Goal: a transverse strain of 0.17 % (tolerance 0.03 %) for TiO2 (Pbcn), by adjusting the strain along [001] under uniaxial stress. Method: Buckingham in LAMMPS 22 Jul 2025. Only the settings -1, -0.5, +0.5 and +1 % are open to me for calculations.

I began with a run at +1 %, which gave −0.31 %. So far the result is too low. It is known that a crystal that is stretched in one direction usually shrinks across it. On that basis I continued with +0.5 %, which gave −0.16 %. From a straight line through the last two runs I expected the target near −0.60 %. The run at −0.5 %, the nearest setting, gave 0.15 %. The result lies within the tolerance of the target, so no further runs are needed.